Choosing the shear strain between [001] and [010] for a target mean nearest-neighbour distance in SiGeO4 (Cmmm)

The task is to find the shear strain between [001] and [010] at which the mean nearest-neighbour distance of SiGeO4 (Cmmm) reaches 1.8154 Å, within 0.0020 Å. We answer this with rigid-ion Morse calculations in LAMMPS. Calculations are limited to this set: 0, +1.5, +3 and +4.5 %.

The first setting is 0 %, which gives 1.8346 Å. The first run, at the outermost setting, gave a value that is too high. With that, the search can only move in one direction. Next comes +1.5 %, with a result of 1.8258 Å. Fitting a straight line to the last two points gives about +3.3 %. The closest setting we can use is +3 %, with a result of 1.8154 Å. That is close enough to 1.8154 Å, and the search ends after three runs.